## A search among crystals that contain yttrium for a prescribed shear modulus

From a pool of 12 crystals that contain yttrium, one candidate at a time is calculated with PET-MAD-S 1.6+D3(BJ) in UPET, with the goal of finding a shear modulus of 102 GPa to within 3 GPa. Earlier calculations provide the volume per atom for every candidate, as summarised in the following table.

\begin{tabular}{lrr}
\hline
candidate & structure & volume per atom (Å³) \\
\hline
Y4As2Se3 & P-6m2 & 27.590 \\
YIn2N3 & P-3m1 & 13.026 \\
YScAl4N6 & Pm & 9.961 \\
YSc2InN4 & C2/m & 12.357 \\
Y2Sc2GaInN6 & C2 & 12.341 \\
YSc5N6 & P2/m & 11.685 \\
YSc2InN4 & P2/m & 12.358 \\
YScInN3 & Imm2 & 12.750 \\
YAlGa3In3N8 & Pm & 13.443 \\
YAlGaN3 & Cc & 12.690 \\
YScGaN3 & Pmmm & 11.836 \\
Y2AlGa3In2N8 & Pm & 13.780 \\
\hline
\end{tabular}

In the case of crystals that contain yttrium, earlier work shows that a larger volume per atom is largely associated with a lower shear modulus, and the search is steered accordingly.

We begin with YAlGa3In3N8, for which the shear modulus is 65 GPa. Since the result lies below the target, the next candidate should have a smaller volume per atom. The choice is YScAl4N6 (9.961 Å³), giving 126 GPa. A linear estimate from the last two results suggests that the target corresponds to a volume per atom near 11.331 Å³. The nearest remaining candidate is YSc5N6, with 11.685 Å³, which yields 161 GPa. Contrary to expectation, YSc5N6 takes the result further from the target. The volume per atom is thus not all that matters, and the search proceeds. With the value too high, a larger volume per atom is sought, and YIn2N3 (13.026 Å³) is selected. It returns 100 GPa. This crystal thus satisfies the target, and the search ends after four runs in total.